The search covers 8 crystals that contain carbon and stops at one whose band gap is 1.1 eV, within 0.1 eV. Calculations use LDA in PySCF, one candidate per run. Before these calculations, all structures had been relaxed with r2SCAN.

The known mean atomic mass of the candidates is as follows.

```
candidate       mean atomic mass (u)
SiC (P3m1)                     20.05
GeSnPbC (P3m1)                102.64
SiC (P6_3mc)                   20.05
Ca2LaPC (P4mm)                 52.41
Ti2CN (P-3m1)                  30.44
SiC (P4_2/mnm)                 20.05
CaC2 (I4/mmm)                  21.37
K4HfCS6 (Imm2)                 44.94
```

Earlier results for crystals that contain carbon show that those with a higher mean atomic mass mostly have a smaller band gap. The search uses this to choose the next candidate.

First calculated is Ti2CN. Its band gap comes out as 0.0 eV. To raise the result, the search moves to a lower mean atomic mass, choosing SiC (P3m1) (20.05 u). Its result is 2.0 eV. From the last two results, a linear estimate puts the target at about 24.73 u in mean atomic mass. Among those left, CaC2 is nearest at 21.37 u, and its result is 1.1 eV. This crystal is the one that was looked for, and the search ends after three runs.